Here it is shown how one of 9 crystals of four elements can be found with an effective electron mass within 0.020 mₑ of 0.231 mₑ. Each calculation is made with GLLB-SC in GPAW and covers a single candidate. Before these calculations, the crystal structures had been relaxed with r2SCAN.

The table below gives the minimum direct gap for each candidate, as obtained in earlier calculations.

```
candidate   structure  minimum direct gap (eV)
AlIn3AsP3        P3m1                     1.34
Ba3MgNb2O9      P-3m1                     5.39
NaCNO             R3m                     8.39
Mg2ScNbO6      P4/mmm                     4.42
MgIn4HgS8       F-43m                     2.17
Mg3Zn3SeS5       P3m1                     3.33
Y2SiGeO7           Cm                     8.03
Be2SiSnP4         I-4                     1.97
Zn3Cd3TeS5       P3m1                     0.84
```

From earlier results it is known that, for crystals of four elements, the effective electron mass is mostly larger when the minimum direct gap is larger. This rule, which is limited to crystals of four elements, is followed here. A value of 0.549 mₑ is obtained for Mg2ScNbO6, the first candidate. The result lies above the target. For this reason AlIn3AsP3 is taken next, as its minimum direct gap is smaller (1.34 eV). A value of 0.101 mₑ is obtained. From the last two results, a straight line suggests a minimum direct gap of about 2.23 eV. The candidate closest to this is MgIn4HgS8, with 2.17 eV, and a value of 0.131 mₑ is found. The value is too low. The next candidate is therefore Mg3Zn3SeS5, whose minimum direct gap of 3.33 eV is larger, and 0.236 mₑ is found for it. The target, 0.231 mₑ, is met within the tolerance, so the search ends with this crystal after four runs.